At which share of Sn replaced by Pb does the lattice parameter b of SiGeSn (Ima2) reach 12.7741 Å, within 0.0200 Å? Calculations with vdW-DF-C09 in SIESTA answer this. Each run must use one of the following settings: 0, 25, 50, 75 and 100 %.

A first run at 50 % yields 12.8113 Å. The value is too high. With only one run the direction is unknown, so the next run probes 0 % and gives 12.6157 Å. Since the results at 0 % and 50 % bracket the target, 25 % is tried next and gives 12.7070 Å. The target 12.7741 Å lies between the results for the neighbouring settings 25 % and 50 %, but neither is within the tolerance. The closest is 50 %, with 12.8113 Å. A straight line between the two results reaches the target at about 41 %.